Here is the search for a band gap of 4.9 eV, within 0.2 eV, among 9 crystals that contain chlorine. The band gap was calculated for one candidate at a time, with WC in GPAW 26.7.0.

We already have the mean atomic mass for all of them, as listed here.

| candidate | structure | mean atomic mass (u) |
|---|---|---|
| LiCl | rock salt | 21.2 |
| MgCl2 | rutile | 31.7 |
| K2SnCl6 | Fm-3m | 45.5 |
| AgCl | CsCl type | 71.7 |
| Rb2PdCl6 | Fm-3m | 54.5 |
| Cs2NaLaCl6 | Fm-3m | 64.0 |
| SrClF | P4/nmm | 47.4 |
| LiCl | wurtzite | 21.2 |
| K2TiCl6 | Fm-3m | 37.6 |

For crystals that contain chlorine, previous results suggest that where the mean atomic mass is higher, the band gap is mostly smaller. I let that guide the search.

The search began with SrClF, giving 5.8 eV.

That is too high, so the next candidate had a higher mean atomic mass: Cs2NaLaCl6, at 64.0 u. It gave 4.9 eV.

So this is the crystal in question, and the search ended after two runs.